# Finding the biaxial strain in its plane for a set band gap in VClO (single layer)

Here, r2SCAN+rVV10 calculations in VASP locate the biaxial strain in its plane that gives VClO (single layer) a band gap of 0.26 eV to within 0.01 eV. Before these calculations, a relaxation with r2SCAN fixed the crystal structures. Runs are possible at -1, 0, +1 and +2 % only.

The search begins at 0 %, which yields 0.23 eV. The value is too low, and a single run gives no direction, so the next run uses -1 %. It yields 0.17 eV. The direction was wrong. The next run, at +2 % on the opposite side, gives 0.28 eV. The last two runs, joined by a straight line, point to about +1.5 %. The search takes +1 %, the nearest available, and obtains 0.26 eV. This meets the target of 0.26 eV within the tolerance, so no further run follows.